We searched for the share of O replaced by S that brought the band gap of Ba2ZrHfO6 (P4/mmm) to 1.511 eV, within 0.300 eV, using LDA calculations performed with SIESTA 5.4.2. These calculations were performed on structures previously relaxed with PBE. The grid of settings comprised 0, 16.7, 50, 91.7 and 100 % only.

Starting at 100 %, we obtained 0.369 eV.

Since the result from the extreme setting used first was too low, all remaining candidates lay on one side of it. The run with 50 % followed and yielded 0.855 eV.

Since the previous step was in the correct direction but too small, a run at 0 %, further along, was carried out. It yielded 3.143 eV.

Since the results at 0 % and 50 % bracketed the target, 16.7 % was chosen next and gave 2.251 eV.

No setting met the tolerance. The target of 1.511 eV lay between the results for 16.7 % and 50 %, which are neighbouring settings, but neither result was close enough. The closer one was 50 %, with 0.855 eV. Linear interpolation between the two results placed the target at about 34.4 %.